Setting the mean nearest-neighbour distance of TiSn2S6 (single layer) by biaxial strain in its plane

At what biaxial strain in its plane does the mean nearest-neighbour distance of TiSn2S6 (single layer) reach 2.5359 Å, within 0.0010 Å? Calculations with PBE in VASP answer this. The choice of setting is limited to 0, +0.75, +1.5 and +2.25 %.

At 0 %, the result is 2.5163 Å. The result is too low, and stretching a crystal usually moves its atoms apart. So +1.5 % is the next setting. It yields 2.5292 Å. The linear estimate from the last two runs is about +2.28 %. We take +2.25 %, the nearest available, and obtain 2.5356 Å. Close enough to the target of 2.5359 Å. The search ends after three runs.